### Control of mean nearest-neighbour distance in InAgSe2 (I-42d) by share of Se replaced by S

We determine the share of Se replaced by S at which the mean nearest-neighbour distance of InAgSe2 (I-42d) reaches 2.5829 Å to within 0.0060 Å, using SevenNet-0 calculations in SevenNet 0.13.0. The settings considered here are limited to 0, 25, 50, 75 and 100 %.

An initial run at 0 % yields 2.6570 Å. With the extreme setting yielding an excessive value in the first run, the remaining candidates all lie on a single side. The subsequent calculation at 25 % returns 2.5821 Å. The target is reproduced within the tolerance, and the search terminates at this point.